Search over 12 crystals with the rock-salt structure for a Debye temperature of 251.75 K, within 20.00 K. One PET-MAD-S 1.6 calculation per candidate, run in UPET.

Each candidate's mean atomic mass is known in advance, as follows:

```
candidate  mean atomic mass (u)
YAs                       81.91
GeS                       52.34
SnSe                      98.84
SnAs                      96.82
NbGe                      82.77
MgO                       20.15
CaO                       28.04
InAs                      94.87
LuN                       94.49
LuS                      103.52
WC                        97.93
HgTe                     164.09
```

The choice of candidates follows a trend seen earlier for crystals with the rock-salt structure. Those with a higher mean atomic mass mostly have a lower Debye temperature.

1. Run 1, YAs: 349.63 K.
2. To bring the value down, SnSe is chosen for its higher mean atomic mass (98.84 u). Result: 229.10 K.
3. From the last two results on a straight line, the target lies at about 95.66 u in mean atomic mass. The run on InAs (94.87 u) gives 245.05 K.

The result is close enough to 251.75 K, and the search ends with this crystal.